Target: a substitution energy of 0.25 eV, within 0.06 eV. Candidates: 10 aluminium-doped crystals that contain selenium. Method: PBE in VASP, one candidate per run.

Earlier calculations provide these changes in volume per atom for the candidates:

| candidate | crystal structure | defect | change in volume (%) |
|---|---|---|---|
| SnPb5Se6 | P2/m | Al-doped, cell of 24 atoms | −2.78 |
| CdSe | zinc blende | Al-doped, cell of 32 atoms | −0.28 |
| Ga2CdSe4 | I-4 | Al-doped, cell of 35 atoms | 0.07 |
| Cd3SeS2 | P3m1 | Al-doped, cell of 36 atoms | −0.34 |
| MgZnCd2Se4 | I-4 | Al-doped, cell of 32 atoms | 0.42 |
| Zn2SeS | P-4m2 | Al-doped, cell of 32 atoms | 1.58 |
| MgZnSe2 | R-3m | Al-doped, cell of 28 atoms | 0.25 |
| Hg2TeSe | R3m | Al-doped, cell of 28 atoms | −0.74 |
| Zn6SeS5 | P3m1 | Al-doped, cell of 36 atoms | 1.47 |
| Zn5SeS4 | I-4 | Al-doped, cell of 30 atoms | 1.69 |

In earlier results for aluminium-doped crystals that contain selenium, those with a larger change in volume per atom mostly have a higher substitution energy. The choice of candidate follows this trend. Candidate one is Al-doped Cd3SeS2, at 0.11 eV. A larger change in volume per atom should raise the result, so Al-doped Ga2CdSe4 (0.07 %) follows and gives 0.49 eV. Drawing a straight line through the two latest points gives a change in volume per atom near −0.19 %, so Al-doped CdSe (−0.28 %) is next. It gives 0.23 eV. That matches the target of 0.25 eV, so this is the crystal sought. The search ends after three runs.